Among 16 silicon-doped crystals, we look for a substitution energy of 3.0 eV, within 0.3 eV. One candidate at a time, MACE-MPA-0 calculations in MACE give the substitution energy.

The following table gives the change in volume per atom of the candidates, taken from earlier calculations.

```
candidate      crystal structure                                                                 defect  change in volume (%)
Al5GaAs2N4                  P3m1                                             Si-doped, cell of 48 atoms                  3.31
Sc3AlN4                    Pm-3m                                             Si-doped, cell of 32 atoms                  3.88
ZrHf3O8                     Pmm2                                             Si-doped, cell of 24 atoms                 -1.95
BP                         I-4m2    Si-doped, +1.5% biaxial strain in the (001) plane, cell of 32 atoms                  1.85
Al4Ga2Sb3As2P                 Pm                                             Si-doped, cell of 24 atoms                 -0.79
AlNi                   CsCl type                                             Si-doped, cell of 32 atoms                  0.91
ScGa2InO6                     R3                                             Si-doped, cell of 40 atoms                 -2.71
ZrCoSb              half-Heusler                                             Si-doped, cell of 24 atoms                 -1.53
YSc2N3                      Immm                                             Si-doped, cell of 30 atoms                  3.75
Al2Ga3InSb6                 P31m                                             Si-doped, cell of 36 atoms                 -0.30
YAlInN3                     P3m1                                             Si-doped, cell of 24 atoms                  9.45
Sc2InN3                    P-3m1                                             Si-doped, cell of 24 atoms                  6.12
Ga4SbAsP2                    R3m                                             Si-doped, cell of 32 atoms                 -0.50
AlIn3N4                       Cm                                             Si-doped, cell of 32 atoms                  3.32
AlGa5P3N3                   P3m1                                             Si-doped, cell of 36 atoms                  5.31
BN                      wurtzite  Si-doped, −0.75% biaxial strain in the (0001) plane, cell of 36 atoms                  3.27
```

The choice of candidates follows earlier results for silicon-doped crystals, in which those with a larger change in volume per atom mostly show a higher substitution energy.

For Si-doped Sc3AlN4, the first candidate, we get 7.2 eV. Since the value is too high, we try Si-doped Al2Ga3InSb6, which has a smaller change in volume per atom (-0.30 %). It gives 1.0 eV. From the last two points, a straight line gave about 1.05 % for the change in volume per atom at the target. Si-doped AlNi, with 0.91 %, was nearest among those left and gave 2.2 eV. Fitting a straight line to the last two results gives about 1.72 % for the change in volume per atom. The closest candidate left is Si-doped BP (1.85 %), which yields 1.2 eV. For Si-doped BP, the value goes the wrong way, which shows that the change in volume per atom is not all that counts. Since the value is too low, we try Si-doped AlIn3N4, which has a larger change in volume per atom (3.32 %). It gives 2.8 eV. This crystal meets the target of 3.0 eV, so the search ends after five runs.